# Finding the biaxial strain in the (010) plane at which AlCo (C2/m) has the desired volume per atom

At what biaxial strain in the (010) plane does the volume per atom of AlCo (C2/m) reach 12.33 Å³, within 0.03 Å³? This is determined by calculations with PET-OMat-S in UPET. The available settings are limited to -2, -1, 0, +1 and +2 %, and no runs can be made at other values.

The initial run at 0 % gives a value of 12.13 Å³. The value obtained is too low. Physically, stretching a crystal usually gives it more volume. The search accordingly proceeds to +2 %, with a result of 12.41 Å³. Drawing a straight line through the last two results places the target at about +1.4 %. The run is made at +1 %, the nearest setting, and gives 12.27 Å³. The settings +1 % and +2 % are adjacent, and the target, 12.33 Å³, falls between their results. Neither lies within the tolerance, so the search ends without a match. The nearest result is that of +1 %, 12.27 Å³. Linear interpolation places the target at about +1.4 %.

A summary of the runs, in the sequence in which they were made, is given below.

| strain (%) | volume per atom (Å³) |
|---|---|
| 0 | 12.13 |
| 2 | 12.41 |
| 1 | 12.27 |